Calculations with LDA in SIESTA 5.4.2 are used to identify which of 10 films that contain tellurium reaches an electron affinity of 4.24 eV, within 0.04 eV, by taking the candidates one at a time. It should be kept in mind that the geometries come from a prior relaxation with PBEsol. From earlier calculations, we know the band gap of each candidate. The values are collected in the table below.

```
candidate,crystal structure,film,band gap (eV)
Mg5Zn10Te9Se6(100),–,"11 Å, Se at the surface",1.653
PdPtTe4(010),P2_1/c,6.8 Å,0.207
Zn4CdTe5(11-20),R3m,4.3 Å,2.534
Ag2SnTe3(100),Imm2,4.6 Å,0.656
GeSnTeSe(11-20),R3m,6.3 Å,0.435
Mg5TeS4(100),I-4m2,8.3 Å,1.888
PbTe(001),rock salt,16.1 Å,0.790
Zn4TeSe2S(11-20),P3m1,10.0 Å,1.823
Cd2TeSe(11-20),P3m1,6.7 Å,1.824
YInTeSe(11-20),R3m,4.2 Å,1.674
```

The choice of candidates is guided by what earlier results show for films that contain tellurium, namely that those with a larger band gap mostly have a smaller electron affinity.

Our first calculation is for Cd2TeSe(11-20), and it returns an electron affinity of 3.90 eV.

Because the last value is too low, the next candidate should have a smaller band gap. Mg5Zn10Te9Se6(100), at 1.653 eV, is chosen and yields 3.92 eV.

Since the value lies below the target, we turn to a crystal with a smaller band gap, namely Ag2SnTe3(100) with 0.656 eV, and obtain 4.24 eV.

With that, the search is over, since this crystal matches the target within the tolerance after three runs.